### Which of the crystals of space group P4/mmm has the wanted maximum zone-centre phonon frequency without LO shift

We seek, among 12 crystals of space group P4/mmm, one with a maximum zone-centre phonon frequency without LO shift of 641 cm⁻¹ (tolerance 20 cm⁻¹). Candidates are calculated one by one with SevenNet-l3i5 in SevenNet.

For reference, earlier calculations provide the mean nearest-neighbour distance of every candidate:

```
candidate   mean nearest-neighbour distance (Å)
TaNbC2                                   2.2461
ScGaN2                                   2.2130
Al4CuPt                                  2.5668
Lu2MgTiO6                                2.0326
CsKSn2Cl6                                3.0176
La6ZnAlC2                                2.8034
Sr2AsF                                   2.7206
ZnCdCu2O4                                2.1944
ScAlN2                                   2.1679
ScInN2                                   2.3023
Sr2Fe2O5                                 2.0883
Rb2CdPbCl6                               2.8882
```

Earlier results suggest that, for crystals of space group P4/mmm, a larger mean nearest-neighbour distance usually comes with a lower maximum zone-centre phonon frequency without LO shift, so we choose accordingly. Starting with TaNbC2, the calculated maximum zone-centre phonon frequency without LO shift is 528 cm⁻¹. Too low, so Sr2Fe2O5 is tried next, with its smaller mean nearest-neighbour distance of 2.0883 Å. Result: 638 cm⁻¹. This crystal therefore meets the requirement, which ends the search.